At which biaxial strain in the (0001) plane does the volume per atom of YAlO3 (R-3c) come to 10.68 Å³? The answer is found by calculations with PBE in VASP. A deviation of up to 0.03 Å³ is accepted. The available settings are limited to -2, -1, 0, +1 and +2 %.

At +1 %, the first run gives 10.52 Å³. The current value is too low. It is known that stretching a crystal usually gives it more volume. The search therefore moves to +2 %, which gives 10.68 Å³. The result is close enough to the target. The search finishes after two runs.